The search concerned 8 crystals of space group R3m that contain phosphorus. A minimum direct gap of 1.03 eV, with a tolerance of 0.06 eV, was to be found, and the candidates were calculated one at a time at the MS2 level with VASP 6.6.1. Prior to these calculations, the structures were relaxed with PBE.

The mean atomic mass, already known for each candidate, is listed in the following table.

```
candidate	mean atomic mass (u)
GaInP2	61.62
AlBP2	24.93
InBP2	46.89
Ga3In4P7	63.23
AlInAsP	61.92
Al5As4P	46.56
Al3InP4	39.96
Ga7AsP6	53.49
```

In earlier results for crystals of space group R3m that contain phosphorus, candidates with a higher mean atomic mass mostly showed a smaller minimum direct gap. The search is directed accordingly.

The search was started with Al3InP4. Its minimum direct gap was found to be 2.44 eV. The value exceeds the target. Accordingly, Ga3In4P7, whose mean atomic mass is higher at 63.23 u, was calculated next and yielded 0.94 eV. A linear estimate from the last two results indicated a mean atomic mass of about 61.83 u. The nearest remaining candidate, AlInAsP (61.92 u), yielded 1.04 eV. This crystal meets the tolerance and is recorded as the result of the search, which required three runs.